At which strain along [100] under uniaxial stress does the volume per atom of Na2NiO2 (Immm) reach 12.379 Å³, within 0.020 Å³? We answer this with calculations using PBEsol in VASP. For this question, the set of allowed settings is fixed: 0, +1, +2 and +3 %.

Starting at 0 %, the calculation gives 12.183 Å³. At this point the result is too low. It is known that stretching a crystal usually gives it more volume. Applying this, the next setting is +1 %, and the run gives 12.259 Å³. A straight line through the last two runs reaches the target at about +2.6 %. The nearest available setting is +3 %, and it gives 12.412 Å³. The target is between what +1 % and +3 % give. The next setting, +2 %, lies between them and gives 12.335 Å³. The target of 12.379 Å³ lies between the results of +2 % and +3 %. These two settings are neighbours, so there is nothing left to try between them, and neither result is within the tolerance. The closer result belongs to +3 %, at 12.412 Å³. By linear interpolation, the target would be reached at about +2.6 %.

The table below lists all runs described above, in the order in which they were made.

| strain (%) | volume per atom (Å³) |
|---|---|
| 0 | 12.183 |
| 1 | 12.259 |
| 3 | 12.412 |
| 2 | 12.335 |